Question: which of 11 crystals that contain gallium has a minimum direct gap of 0.76 eV, within 0.10 eV? We calculate the minimum direct gap one candidate at a time, using LDA in Quantum ESPRESSO. The crystal structures were relaxed beforehand with PBEsol.

We list the mean atomic mass of each candidate, which is already known.

| candidate | mean atomic mass (u) |
|---|---|
| MgGa2O4 (spinel) | 32.5 |
| K2GaAgCl6 (Fm-3m) | 46.8 |
| AlGa2SbP2 (Cm) | 58.4 |
| LiGaC (P6_3/mmc) | 29.6 |
| LaYGa2O6 (P4/mmm) | 46.3 |
| GaAlN2 (R-3m) | 31.2 |
| LaGaO3 (R-3c) | 51.3 |
| Al2GaSb2As (Cm) | 73.7 |
| ScGaInN3 (Imm2) | 45.3 |
| Sr3TaGa3Si2O14 (P321) | 40.6 |
| AlGa2InAs4 (Pm) | 72.6 |

Earlier results for crystals that contain gallium show a trend. Those with a higher mean atomic mass mostly have a smaller minimum direct gap. We use this to guide the choice. The search begins with AlGa2InAs4, which gives 0.30 eV. Since the value is too low, we look for a lower mean atomic mass. AlGa2SbP2 has 58.4 u. It gives 0.82 eV. This crystal meets the target of 0.76 eV within the tolerance. We stop here, after two runs.